At which biaxial strain in the (0001) plane does the density of PtRu (R-3m) reach 17.269 g/cm³, within 0.020 g/cm³? I answered this with PBEsol calculations in VASP. I have -0.5, 0, +0.5 and +1 % to choose from when setting up runs, and nothing in between.

I began with 0 % and got 17.377 g/cm³. The result so far is too high. Since stretching a crystal usually lowers its density, I moved to +1 %, which gives 17.140 g/cm³.

Drawing a straight line through the last two results puts the target near +0.46 %. So next is +0.5 %, giving 17.259 g/cm³. That is close enough to 17.269 g/cm³, so I ended the search here.